A search through crystals that contain carbon for a wanted value of bulk modulus

Problem: among 9 crystals that contain carbon, find one with a bulk modulus within 6.00 GPa of 163.14 GPa. Method: PET-MAD-S 1.6, in UPET 0.3.1, calculating one candidate after another.

Before the search, we gather the formation energy of each candidate from earlier calculations into a table.

| candidate | formation energy (eV/atom) |
|---|---|
| Ti2GaC (R-3m) | −0.8746 |
| Si5Ge6C (P3m1) | 0.2418 |
| Si3Ge3PbC (Cm) | 0.2590 |
| Hf2NbCN2 (Immm) | −1.5045 |
| Ta3WC2 (P-3m1) | −0.5557 |
| TaV2Si3C6 (P3m1) | −0.1495 |
| NbVCN (P-6m2) | −0.8121 |
| Hf2Si3C5 (R3m) | −0.1674 |
| Ag3TeC3S2N3 (Cm) | 0.2423 |

Since earlier results for crystals that contain carbon show the bulk modulus mostly falling as the formation energy rises, we choose candidates with this in mind.

1. Our first choice is NbVCN, which gives 235.00 GPa.
2. This is too high, so we turn to a crystal with a higher formation energy: TaV2Si3C6, with −0.1495 eV/atom. It gives 209.80 GPa.
3. We are above the target, so we move to Si5Ge6C, with a higher formation energy of 0.2418 eV/atom. Its result is 85.74 GPa.

After three runs, the search ends without finding the crystal. The rule we followed and the values already computed point to a formation energy somewhere between −0.1495 eV/atom and 0.2418 eV/atom. None of the remaining candidates lies in that window. Of all the results, that of TaV2Si3C6 came closest, at 209.80 GPa.